The task is to find the biaxial strain in the (100) plane at which the minimum direct gap of CaZrCu2S4 (Pc) reaches 0.943 eV, to within 0.010 eV. Calculations with PBEsol in VASP are used to answer it. The settings that can be calculated are 0, +1.2, +2.4 and +3.6 %. Values in between cannot be run.

Starting at 0 %, the value obtained is 1.012 eV. Because the first setting was at the edge of the range and its value was too high, the remaining settings all lie in one direction. +2.4 % follows and returns 0.830 eV. On a linear estimate the target lies at roughly +0.9 %, so the next run was at +1.2 %. It gives 0.936 eV. That is close enough to the target, and the search stops at this point.